Candidates: 11 films that contain germanium. Target minimum direct gap: 1.003 eV, within 0.080 eV. Method: PBE in VASP 6.6.1, one candidate at a time. Earlier calculations give the mean nearest-neighbour distance of each candidate:

```
candidate         crystal structure    film  mean nearest-neighbour distance (Å)
Al4GeO8(001)                   C2/m  22.9 Å                               1.8054
GeTe(11-20)                     R3m   8.4 Å                               2.8113
GeSn2Te2Se(010)              P2_1/m   4.3 Å                               2.7899
MgGeP2(110)                   I-42d   6.2 Å                               2.3508
CuAgGeSe3(010)                   Cm   4.1 Å                               2.3758
TiGeO4(100)                    Cmmm   9.7 Å                               1.8771
SiGeO4(001)                  P2_1/c   7.1 Å                               1.7089
GeSnO4(001)                  I4_1/a   5.5 Å                               1.8526
MgGeO3(001)                    C2/m  11.9 Å                               1.8753
Sc2GeTe2Se2(100)               Imm2   8.5 Å                               2.6814
ZnGeP2(110)                   I-42d   5.8 Å                               2.3157
```

Earlier results cover films that contain germanium. In these, the minimum direct gap is mostly smaller where the mean nearest-neighbour distance is larger. The search uses this as a guide.

First up: Al4GeO8(001), with a calculated minimum direct gap of 1.950 eV.

The result exceeds the target. So the search moves to a larger mean nearest-neighbour distance, picking ZnGeP2(110) (2.3157 Å). The result is 0.471 eV.

This undershoots. The search turns to MgGeO3(001), whose mean nearest-neighbour distance is smaller at 1.8753 Å. The result is 2.632 eV.

That is too high. The next candidate has a larger mean nearest-neighbour distance: TiGeO4(100), at 1.8771 Å. It gives 1.016 eV.

The result matches 1.003 eV. This crystal is the answer.